Finding a suitable band gap among crystals that contain tellurium

The task is to find which of 10 crystals that contain tellurium has a band gap of 0.866 eV, within 0.030 eV. We shall calculate the band gap with WC in SIESTA 5.4.2, taking one candidate after another. Note for beginners: the structures were not relaxed with the same method. That step was done beforehand with r2SCAN.

The mean atomic mass is already known for all the candidates. It is listed below.

```
candidate          mean atomic mass (u)
Cd2SnPb2Te5 (R3m)                 139.6
MgNi2Te3 (P6_322)                  87.4
Mg5Te3Se2 (Cm)                     66.2
Cd4TeSe2S (Pmm2)                   95.9
Mg3ZnTe4 (Cmmm)                    81.1
Zn5Te4Se (R3m)                     91.6
ReMoTe2S2 (Imm2)                  100.2
Sc2AsTe (R-3m)                     73.1
Nb3Te4 (P6_3/m)                   112.7
Cd6TeS5 (C2)                       80.2
```

A helpful pattern from earlier results on crystals that contain tellurium is that a higher mean atomic mass usually comes with a smaller band gap. We follow it when choosing.

We start with Cd4TeSe2S, whose band gap comes out as 0.347 eV. The result is below the target, so the next candidate should have a lower mean atomic mass. We choose Cd6TeS5, with 80.2 u, and get 0.845 eV. That falls within the tolerance, so the search among the crystals is complete.